# Lattice parameter c of Al6Sb2As3P (Cm) as a function of pressure

For Al6Sb2As3P (Cm), the pressure is varied until the lattice parameter c is within 0.0100 Å of 8.0564 Å. All runs use PET-OMAD-S in UPET. Calculations are available only at 0, 2, 4 and 8 GPa.

Run 1: 8 GPa, result 7.9406 Å.
The current value is too low. Since pressure usually shortens the lattice parameters, the next setting is 4 GPa, which gives 8.0581 Å.
That lies within the tolerance, so no further runs are made.
An exact value of 8.0564 Å corresponds, by interpolation, to about 4.06 GPa.